The goal is to find the biaxial strain in the (0001) plane that brings the volume per atom of SiGe (P-6m2) to 21.9 Å³, with a tolerance of 0.1 Å³. Each run is an r2SCAN calculation in the unnamed code. In this exercise, calculations are limited to -1.6, -0.8, 0, +0.8 and +1.6 %.

The calculation at 0 % comes out at 21.3 Å³.

At this point the result is too low, and stretching a crystal usually gives it more volume. The search therefore continues with +1.6 %, which yields 21.9 Å³. We are within the tolerance now, so the search stops here after two runs.